The aim is to find the biaxial strain in the (100) plane that brings the minimum direct gap of ZrHfTiSiO8 (P2) to 4.83 eV, within 0.01 eV. This is done by a sequence of calculations with GLLB-SC in GPAW 26.7.0. Relaxation of the crystal structures had been carried out with r2SCAN before the present calculations were made. The settings open to calculation are restricted to -2, -1, 0, +1 and +2 %.

A first calculation is made at 0 %, giving 4.88 eV.

Because the value is too high and the direction of the required change is not yet known, a second calculation is performed at +2 %. The result is 4.83 eV.

Since this falls within the tolerance, the search is complete, two runs having been made.